Which of 10 crystals with the spinel structure that contain oxygen has an elastic constant C12 of 154 GPa, within 2 GPa? We calculate the elastic constant C12 for one candidate at a time, with PBEsol in the unnamed plane-wave code. For each candidate, the volume per atom from earlier calculations is listed below.

```
candidate  volume per atom (Å³)
Cr2CdO4                   11.25
TiFe2O4                   10.56
TiCo2O4                   10.23
MgTi2O4                   10.69
Al2CuO4                    9.42
MgV2O4                    10.38
MgRh2O4                   11.07
Ga2CuO4                   10.31
ZnIn2O4                   12.69
In2CuO4                   12.64
```

For crystals with the spinel structure that contain oxygen, earlier results link a larger volume per atom mostly to a lower elastic constant C12. The next candidate is chosen accordingly.

The first candidate is ZnIn2O4, with an elastic constant C12 of 119 GPa.

The value falls short, so we choose a smaller volume per atom. MgTi2O4, with 10.69 Å³, gives 155 GPa.

This is the crystal that was looked for, and the search ends.